This page records a search among 12 crystals that contain zinc for a minimum direct gap of 2.974 eV (tolerance 0.100 eV). Calculations were done one by one with SCAN in GPAW. Structure relaxation was done earlier with PBEsol, and I kept those structures here. Known mean atomic mass of the candidates:

```
candidate          mean atomic mass (u)
Mg3ZnO4 (Pm-3m)                      25
Mg2ZnCdTe4 (Pm)                      92
ZnS (zinc blende)                    49
ZnHgSe2 (P3m1)                      106
ZnGeO2 (Cmc2_1)                      43
Zn4CdSe4S (Imm2)                     72
ZnCdHgTe3 (P3m1)                    127
ZnO (wurtzite)                       41
MgZn2Te3 (I-4m2)                     90
Zn8Se3S5 (P3m1)                      58
ZnCd3Te2Se2 (Pm)                    102
ZnO (rock salt)                      41
```

I chose the next candidate using a trend from earlier results for crystals that contain zinc: where the mean atomic mass is higher, the minimum direct gap is mostly smaller.

I started with ZnS, which gives 2.716 eV.

That is too low, so next is a crystal with a lower mean atomic mass: ZnO (rock salt), with 41 u. It gives 2.908 eV.

This crystal is the match, and the search is finished after two runs.